Adjustment of biaxial strain in the (001) plane to reach a target mean nearest-neighbour distance in Y2Sc2InN5 (I4/mmm)

For Y2Sc2InN5 (I4/mmm), the biaxial strain in the (001) plane is sought at which the mean nearest-neighbour distance equals 2.2525 Å within a tolerance of 0.0010 Å. The mean nearest-neighbour distance is calculated with PET-OMAD-S using UPET. Calculations are available only at -2.4, -1.6, -0.8 and 0 %.

At -2.4 %, the starting point, the calculation gives 2.2798 Å. A value that is too high at the very edge of the range leaves only one direction open. Accordingly, -1.6 % is tried next, with a result of 2.2759 Å. The last step moved the value in the right direction but not far enough. The next run is at -0.8 %, further along, and gives 2.2642 Å. A straight line through the two most recent results suggests the target near 0.00 %. The closest available setting is at 0 %, and there the value is 2.2529 Å. This satisfies the tolerance. The search therefore ends, having required four runs in total.